# Searching among crystals of four elements for a wanted maximum lasting d-shell moment

We search 11 crystals of four elements for a maximum lasting d-shell moment of 3.791 μB, within 0.060 μB, running PBEsol+DMFT in w2dynamics for one candidate at a time. Structural relaxation was done beforehand, with r2SCAN. The calculations assume a paramagnet at 600 K.

For each candidate, the maximum instantaneous d-shell moment from earlier calculations is listed here.

\begin{tabular}{lrr}
\hline
candidate & structure & max. instantaneous moment of a d shell (μB) \\
\hline
Sr2TiRuO6 & Fm-3m & 2.0 \\
SrTiNiAs2 & I-4m2 & 1.6 \\
Ga2Co3GeSn & C2/c & 1.4 \\
SrTaNiAs2 & I-4m2 & 1.0 \\
NiCuAu2Sn4 & C2/m & 0.9 \\
TiAlCoRu & F-43m & 1.5 \\
Ti2Ta2VN5 & P-6m2 & 1.7 \\
TaNb2CN2 & Amm2 & 1.6 \\
Ni4AgSn2Sb & I4/mmm & 0.9 \\
Nb2WCN2 & Amm2 & 1.6 \\
MnCoAuGe & F-43m & 3.9 \\
\hline
\end{tabular}

The choice is guided by earlier results for crystals of four elements, where a larger maximum instantaneous d-shell moment mostly went along with a larger maximum lasting d-shell moment.

1. First up is Sr2TiRuO6, which gives 1.524 μB.
2. That's too low, so next is a crystal with a larger maximum instantaneous d-shell moment: MnCoAuGe, at 3.9 μB. It gives 3.794 μB.

That matches the target within the tolerance. This crystal is the one we were looking for.